This search examines 8 crystals that contain tungsten for a mean nearest-neighbour distance of 2.737 Å, with a tolerance of 0.010 Å. Each candidate is calculated individually with rev-vdW-DF2, using VASP. For all candidates, the mean atomic mass is available in advance, as shown below.

| candidate | mean atomic mass (u) |
|---|---|
| HfWS4 (C2/m) | 81.8 |
| V2WMoTe8 (Pmm2) | 116.9 |
| Re3WTe6Se2 (P3m1) | 138.8 |
| Nb2ReWS8 (Pmm2) | 67.7 |
| WMo (CsCl type) | 139.9 |
| VWMo2Se8 (Pmm2) | 88.2 |
| W3MoTe8 (Imm2) | 139.0 |
| NbWP2Br2 (P-6m2) | 83.1 |

In earlier results for crystals that contain tungsten, the crystals with a higher mean atomic mass mostly also have a larger mean nearest-neighbour distance. The search makes use of this.

The search begins with VWMo2Se8, which gives 2.520 Å.

This is too low, so a crystal with a higher mean atomic mass is taken next. The choice is WMo, with a mean atomic mass of 139.9 u, and it gives 2.736 Å.

The search among the crystals is therefore complete, with this crystal meeting the target of 2.737 Å.